# Selecting one of the crystals of space group P3m1 by its density of states at the Fermi level

The search covers 13 crystals of space group P3m1. The goal is a density of states at the Fermi level of 0.20 states/eV per atom, within 0.03 states/eV per atom. Each candidate is calculated in turn with PBEsol in VASP. For each candidate, the mean nearest-neighbour distance is already known from earlier calculations. The values follow.

```
candidate    mean nearest-neighbour distance (Å)
AlNiCu                                     2.458
ScBP2                                      2.112
ScBAs2                                     2.211
InBSbN                                     1.892
SiGeC                                      2.008
Zr3HfAlInN2                                2.434
CdGeN2                                     1.924
CoNiRu                                     2.482
FeMoBiP                                    2.418
ScBSb2                                     2.401
AlInCO                                     1.987
Zn3CuO4                                    1.957
TaVMoC3                                    2.139
```

Among crystals of space group P3m1, those with a larger mean nearest-neighbour distance mostly have a higher density of states at the Fermi level. Earlier results show this. The search uses it. The first calculation, for ScBP2, gives 0.61 states/eV per atom. Since this exceeds the target, the search moves to a smaller mean nearest-neighbour distance. InBSbN has 1.892 Å and gives 0.16 states/eV per atom. The linear estimate from the last two results is a mean nearest-neighbour distance of about 1.912 Å. Among the remaining candidates, CdGeN2 is nearest, with 1.924 Å. The result is 0.12 states/eV per atom. CdGeN2 moved the result the wrong way despite its mean nearest-neighbour distance. The mean nearest-neighbour distance does not decide everything. The search continues. Since the target is undershot, the next candidate is AlInCO, whose mean nearest-neighbour distance is larger at 1.987 Å, and it returns 0.18 states/eV per atom. This crystal is the one sought. No further candidates need checking.